## Search over share of Cd replaced by Mg for a wanted volume per atom in Cd3Hg2Te3S2 (Cm)

At which share of Cd replaced by Mg does the volume per atom of Cd3Hg2Te3S2 (Cm) reach 28.948 Å³, within 0.080 Å³? Answered by LDA calculations in the unnamed code. Settings other than 0, 33.3, 66.7 and 100 % cannot be run.

Run 1, at 33.3 %, gives 28.733 Å³.

Below target, direction unknown. Second run at 0 %: 29.148 Å³.

No match. The target of 28.948 Å³ sits between the results for the adjacent settings 0 % and 33.3 %, both outside tolerance. 0 % is closest with 29.148 Å³. A straight line between the two results meets the target at roughly 16 %.